The question in this section is which of 13 films with (100) faces has an ionisation energy of 2.3 eV, to within 0.2 eV. The ionisation energy was calculated one candidate at a time with PBE+D3 in CP2K. All structures had first been relaxed with PBEsol, and these relaxed structures were then used for the calculations. The following table shows the band gap of each candidate, which was obtained in earlier calculations.

```
candidate,crystal structure,film,band gap (eV)
GeO2(100),rutile,6.6 Å,2.278
Al2BP3(100),I-4m2,7.2 Å,0.290
BaLiGaP2(100),I-4m2,4.0 Å,1.003
SiGeO4(100),Pmn2_1,8.3 Å,1.142
MgSiN2(100),Pna2_1,13.2 Å,2.266
HgTe(100),zinc blende,11.5 Å,0.698
GaIn2As3(100),Imm2,6.3 Å,0.351
SiO2(100),I4_1/amd,7.0 Å,4.370
AlGaInAs3(100),Imm2,8.2 Å,0.969
GeSnO4(100),Cmmm,12.9 Å,0.728
AlIn2Sb3(100),I-4m2,4.5 Å,1.051
Sr2Bi(100),I4/mmm,5.0 Å,0.266
CdSO4(100),Pmn2_1,6.5 Å,3.122
```

Earlier results for films with (100) faces show that those with a larger band gap mostly have a higher ionisation energy, and this was used to guide the choice of candidates. The calculation for SiO2(100), the first candidate, gives 7.1 eV. As this is too high, a crystal with a smaller band gap was needed, and AlIn2Sb3(100), at 1.051 eV, gives 4.8 eV. Since the result is too high, I moved to Sr2Bi(100), whose band gap is smaller at 0.266 eV, and this gives 2.2 eV. As this falls within the tolerance, this crystal is the one sought, and no further crystals were examined.